### Finding the pressure that gives Sr2NbInO6 (Fm-3m) a target band gap

At which pressure does the band gap of Sr2NbInO6 (Fm-3m) reach 3.666 eV, within 0.005 eV? You answer this with LDA calculations in GPAW 26.7.0. Before these calculations, another method, PBE, relaxed the structures. You can run the calculation only at 0, 1.5, 3 and 4.5 GPa.

The search begins at 0 GPa, which gives 3.565 eV. The first value is too low, and the setting behind it already lies at the edge of the range. The remaining candidates all lie on one side, and 3 GPa comes next. It yields 3.631 eV.

A straight line through the last two runs reaches the target at about 4.6 GPa. The nearest available setting is 4.5 GPa, which gives 3.663 eV. With this result the search is complete.

The following table gathers the runs described above, in the order in which they ran.

```
pressure (GPa)  band gap (eV)
0                       3.565
3                       3.631
4.5                     3.663
```